Setting the volume per atom of Al2Ga3BN6 (Cm) by adjusting the pressure

This page records a search for the pressure at which the volume per atom of Al2Ga3BN6 (Cm) comes to 10.29 Å³, with a tolerance of 0.01 Å³. All runs use SevenNet-0 in SevenNet 0.13.0. Only the settings 0, 2, 4 and 6 GPa are available for runs.

The first run, at 6 GPa, gives 10.00 Å³. The value so far is too low. Since pressure lowers the volume per atom, the next run moves to 2 GPa, which gives 10.19 Å³. A straight line through the last two runs reaches the target at about −0.1 GPa. The nearest available setting is 0 GPa, which gives 10.29 Å³. This meets the target of 10.29 Å³ within the tolerance, so no further runs are needed.